The goal is a crystal with a formation energy of -2.0458 eV/atom. A deviation of up to 0.1000 eV/atom is accepted. There are 11 crystals of four elements to choose from. We calculate them one by one with r2SCAN in VASP 6.6.1.

The following table lists the mean nearest-neighbour distance of the candidates. All values come from earlier calculations.

```json
[
  {"candidate": "Al4In2As3P3", "structure": "Cm", "mean nearest-neighbour distance (Å)": 2.430},
  {"candidate": "KAgGeS3", "structure": "P2_1", "mean nearest-neighbour distance (Å)": 2.407},
  {"candidate": "Na4PtRuSb4", "structure": "C2/m", "mean nearest-neighbour distance (Å)": 2.835},
  {"candidate": "Sr3Hf2SnO9", "structure": "P4/mmm", "mean nearest-neighbour distance (Å)": 2.208},
  {"candidate": "LaY2Al3O9", "structure": "Cm", "mean nearest-neighbour distance (Å)": 1.898},
  {"candidate": "LuInSi2O7", "structure": "C2", "mean nearest-neighbour distance (Å)": 1.727},
  {"candidate": "Si4GePb2C5", "structure": "Cm", "mean nearest-neighbour distance (Å)": 1.991},
  {"candidate": "BaMgTe2O7", "structure": "Ama2", "mean nearest-neighbour distance (Å)": 1.989},
  {"candidate": "GaInAsP", "structure": "Pmm2", "mean nearest-neighbour distance (Å)": 2.457},
  {"candidate": "AlGa3In2As6", "structure": "Cm", "mean nearest-neighbour distance (Å)": 2.480},
  {"candidate": "Nb2VSnO8", "structure": "Imm2", "mean nearest-neighbour distance (Å)": 1.991}
]
```

In earlier results for crystals of four elements, the mean nearest-neighbour distance and the formation energy mostly rise together. A larger mean nearest-neighbour distance thus points to a higher formation energy. This guides the choice. The search begins with Si4GePb2C5, which gives a formation energy of 0.4703 eV/atom. The value exceeds the target. A smaller mean nearest-neighbour distance is called for. LaY2Al3O9 has 1.898 Å and gives -3.4208 eV/atom. The last two results suggest, on a straight line, a mean nearest-neighbour distance of about 1.931 Å. So BaMgTe2O7 comes next, with 1.989 Å. It gives -2.0255 eV/atom. This is the crystal that was sought.